At which strain along [010] under uniaxial stress does the transverse strain of TaNbO5 (P2_1/m) reach 0.21 %, within 0.03 %? This is answered with PET-OMat-S calculations in UPET. The available settings are limited to -2.4, -1.2, +1.2 and +2.4 %.

First run, at +2.4 %: -0.18 %. The value is too low. Since a crystal that is stretched in one direction usually shrinks across it, the next setting is -1.2 %, which gives 0.21 %. This meets the target of 0.21 % within tolerance, so no further runs are needed.